At what pressure does LaFeAsO (P4/nmm) reach a lattice parameter a of 3.9662 Å, within 0.0010 Å? Calculations with PBEsol in VASP 6.6.1 can answer that, as follows. Runs can be set up at 0, 1.5, 3 and 6 GPa, but not at any setting other than these.

Starting at 0 GPa, the calculation gives 3.9691 Å. So far the result is too high, and because pressure usually shortens the lattice parameters, the search moves to 1.5 GPa. That run gives 3.9657 Å.

This result is close enough to 3.9662 Å, and the search ends after two runs. For reference, interpolation between the runs puts exactly 3.9662 Å at about 1.28 GPa.